For Be (hcp), we seek the pressure that yields a minimum optical phonon frequency of 478.3 cm⁻¹ to within 0.2 cm⁻¹, by means of PET-OMAD-S calculations in UPET. Runs are available exclusively at 0, 1.5, 3, 4.5 and 6 GPa, and no intermediate settings were examined.

At 1.5 GPa, the first run returns 472.5 cm⁻¹.

The value is too low. Since one run alone does not show which way to proceed, a further run is made at 3 GPa, which yields 476.9 cm⁻¹.

Moving further in the same direction, to 4.5 GPa, is required, as the last step did not go far enough. The result is 478.4 cm⁻¹.

Agreement with 478.3 cm⁻¹ is thus achieved within the tolerance, concluding the search after three runs.